Search among crystals that contain platinum for a target mean nearest-neighbour distance

A mean nearest-neighbour distance of 2.68 Å, within 0.02 Å, is the target of this search among 9 crystals that contain platinum. For each candidate, the mean nearest-neighbour distance is obtained from a separate PBE calculation in VASP.

The mean atomic mass of each candidate is already known and is listed in the following table.

| candidate | mean atomic mass (u) |
|---|---|
| MnFe6Pt (Cmmm) | 73 |
| CdPt2 (cubic Laves) | 168 |
| CsRbPtCl6 (F-43m) | 70 |
| NiPd3Pt2Si3 (Amm2) | 95 |
| Ti2Pt2SiGe (P-4m2) | 98 |
| Pt3P2Se2 (I2_13) | 115 |
| Pt2Bi (P4/nmm) | 200 |
| PdPt2RuSi4 (Pm) | 89 |
| FePtSb (P-62m) | 124 |

Candidates are selected using a trend found in earlier results for crystals that contain platinum: those with a higher mean atomic mass mostly have a larger mean nearest-neighbour distance.

A first calculation is made for Ti2Pt2SiGe, yielding 2.56 Å. The last result falls short of the target. A candidate with a higher mean atomic mass is therefore calculated: FePtSb (124 u), which yields 2.69 Å. This crystal is therefore accepted as the one looked for, and the search is concluded.